The share of Ge replaced by Si at which the density of TiCo6Ge6 (P6/mmm) attains 8.517 g/cm³, within 0.100 g/cm³, was located by means of PBEsol calculations in VASP. Runs are available at 0, 33.3, 50, 83.3 and 100 % and at no other settings.

An initial calculation at 100 % returned 6.391 g/cm³. The result at the limiting setting was too low, which left a single direction open for the search. The value obtained with 83.3 % was 6.781 g/cm³. From a linear estimate through the last two runs, the target should be reached at roughly 9 %. At 0 %, the closest accessible setting, the value was 8.578 g/cm³. The result is within the tolerance, and no further runs were needed. In total the search took three runs.